The question here is at which share of Sb replaced by P the lattice parameter b of Al2SbAs (R3m) reaches 4.147 Å, within 0.010 Å. We answer it with MACE-MPA-0+D3(BJ) calculations in MACE 0.3.16. The available settings are limited to 0, 33.3, 66.7 and 100 %.

The first calculation is done at 100 %. It comes out at 3.919 Å. The value from the first run, made at one end of the range of settings, is too low. The remaining candidates all lie on one side of it. Taking 66.7 % next, we get 4.003 Å. From a straight line through the previous two runs, the estimate is about 10 %. The next run is at 0 %, as near to it as we can get, giving 4.153 Å. That is within the tolerance, so the search ends here.